We want to find, among 15 crystals of space group Pmm2, one whose minimum optical phonon frequency is 151.3 cm⁻¹ to within 4.0 cm⁻¹. Each candidate is calculated in turn with PET-OMat-S in UPET.

The table below collects the bulk modulus for every candidate, taken from earlier calculations.

| candidate | bulk modulus (GPa) |
|---|---|
| CoPdSiGe | 156 |
| Ni2PtSi2Ge | 155 |
| Zn3HgSe2S2 | 57 |
| InAg6Sn | 70 |
| NiPtSiGe | 149 |
| CoCu2Pt2Rh | 191 |
| InBAsP | 81 |
| AlBAsN | 118 |
| Fe2Ni2PdPt3 | 140 |
| MnZn2NiTe4 | 45 |
| Zn3Ga2Ag3 | 71 |
| FeCoNi2B4 | 269 |
| Ag2Pt2WMo3 | 222 |
| Co2Ni3PdRu2 | 190 |
| NbCo2Ni | 179 |

For crystals of space group Pmm2, earlier results suggest that the bulk modulus and the minimum optical phonon frequency mostly rise together, so those with a higher bulk modulus tend to have a higher minimum optical phonon frequency. This guides the choice. A first calculation for NbCo2Ni gives a minimum optical phonon frequency of 123.0 cm⁻¹. Below target. The next choice is Ag2Pt2WMo3, with a higher bulk modulus of 222 GPa. Its result is 56.0 cm⁻¹. Contrary to the rule of thumb, Ag2Pt2WMo3 takes us further from the target, which shows that the bulk modulus alone does not decide the outcome. We carry on from here. Because the result is too low, we choose FeCoNi2B4 next, whose bulk modulus of 269 GPa is higher. Its value is 151.6 cm⁻¹. Since the result agrees with the target value, 151.3 cm⁻¹, within the tolerance, this is the crystal we wanted.